The aim of this part of the work was to locate the pressure for which the minimum direct gap of Y2HfGeO7 (Cm) equals 3.09 eV within a tolerance of 0.01 eV. The calculations were carried out with r2SCAN in VASP. Since runs are possible only at 0, 2.5, 5, 7.5 and 10 GPa, the answer is restricted to these values.

We began at 0 GPa, where the calculation yields 2.89 eV. The opening run used an extreme setting and fell short of the target. This left settings on only one side to test, so 2.5 GPa was tried next and yielded 2.95 eV. The straight line defined by the last two results crosses the target at approximately 8.3 GPa, so the next run was made at 7.5 GPa, the nearest available setting. It yields 3.09 eV. This value lies within the tolerance, so the search was complete after three runs.